The question here is which of 12 barium-doped crystals has a substitution energy of 3.41 eV, within 0.20 eV. The substitution energy is calculated for one candidate at a time with MACE-MPA-0 in MACE. The table below lists the distance to the site's neighbours of each candidate, taken from earlier calculations.

\begin{tabular}{lrrr}
\hline
candidate & crystal structure & defect & mean distance to neighbours (Å) \\
\hline
SrGa2H2 & P-3m1 & Ba-doped, cell of 40 atoms & 2.6651 \\
LaMg2TaO6 & R-3 & Ba-doped, cell of 40 atoms & 2.6156 \\
RbNaH2O2 & Pm & Ba-doped, cell of 36 atoms & 3.0907 \\
K3LiGe4 & Pnma & Ba-doped, cell of 32 atoms & 3.8676 \\
LaYAl2O6 & R32 & Ba-doped, cell of 40 atoms & 2.5994 \\
CsMgCl3 & P6\_3/mmc & Ba-doped, cell of 30 atoms & 3.6225 \\
SrTl & P4/mmm & Ba-doped, +2.4\% biaxial strain in the (001) plane, cell of 32 atoms & 3.8590 \\
LaNdH6 & R-3m & Ba-doped, cell of 32 atoms & 2.5571 \\
AcN & wurtzite & Ba-doped, cell of 36 atoms & 2.7611 \\
KCaCO3F & P-6m2 & Ba-doped, cell of 28 atoms & 2.8112 \\
LaSb & rock salt & Ba-doped, cell of 32 atoms & 3.4123 \\
LaC2 & I4/mmm & Ba-doped, cell of 24 atoms & 2.9334 \\
\hline
\end{tabular}

Among barium-doped crystals, a larger distance to the site's neighbours has mostly gone with a lower substitution energy in earlier results, and the choice of candidates follows this.

With Ba-doped CsMgCl3 as the first candidate, the result is -0.02 eV.

With the value too low, Ba-doped LaYAl2O6 follows, having a smaller distance to the site's neighbours of 2.5994 Å. It gives 3.35 eV.

This crystal is therefore the one that was sought.